We search for the biaxial strain in the (001) plane that brings the strain normal to the plane of CsCl (rock salt) to -0.6 % ± 0.1 %. All runs use PBEsol in VASP 6.6.1. The available settings are -2, -1, +1 and +2 %. No other settings can be run.

First run: +1 %, giving -0.3 %. The last result is too high, and a crystal that is stretched in a plane usually gets thinner across it. The next setting is +2 %. It yields -0.6 %. The target is met within the tolerance, and the search is complete.